The biaxial strain in the (100) plane that gives NaLaTi2O6 (P4/mmm) a chosen in-plane stress

At which biaxial strain in the (100) plane does NaLaTi2O6 (P4/mmm) have an in-plane stress of -3.63 GPa, to within 0.70 GPa? We address this with PET-OMAD-S calculations in UPET 0.3.1. The set of possible settings was limited to -2, -1, +1 and +2 %.

At +1 %, the calculation yields 3.40 GPa. The value obtained so far is too high. Since more stretching needs more tensile stress, the search moves to -2 %. This run gives -8.27 GPa.

Fitting a straight line to the last two runs points to about -0.8 %. We take -1 % as the nearest option. The result is -3.90 GPa. This is close enough to the target value of -3.63 GPa. The search therefore ends.